**Finding the strain along [111] under uniaxial stress that gives EuTe (rock salt) a chosen density**

We want to find the strain along [111] under uniaxial stress at which EuTe (rock salt) has a density of 7.147 g/cm³, give or take 0.005 g/cm³. To get there we run PBEsol calculations in VASP 6.6.1. Keep in mind that runs are possible only at -2, -1, 0, +1 and +2 %, and at no other setting.

At +2 %, our first calculation comes out at 7.125 g/cm³. Here the physics tells us where to go: stretching a crystal usually lowers its density. Our value is too low, so we step to 0 % and get 7.174 g/cm³. The linear estimate from the last two runs is about +1.1 %. We take +1 %, the nearest setting we have, which gives 7.149 g/cm³. Close enough, so no further runs are needed.